For Pt4SeS7 (single layer), the question was at which biaxial strain in its plane its minimum direct gap would equal 2.755 eV, to within 0.010 eV. Runs with GLLB-SC in GPAW were made to answer it. The structures used here had previously been relaxed with r2SCAN. Only the settings 0, +0.5, +1 and +2 % were available for the runs.

The search began at 0 %, which gave 2.796 eV.

At the outermost setting the value was too high. This left the settings on one side only, and of these +0.5 % was taken next. It gave 2.758 eV.

This was within the tolerance, and the search ended there.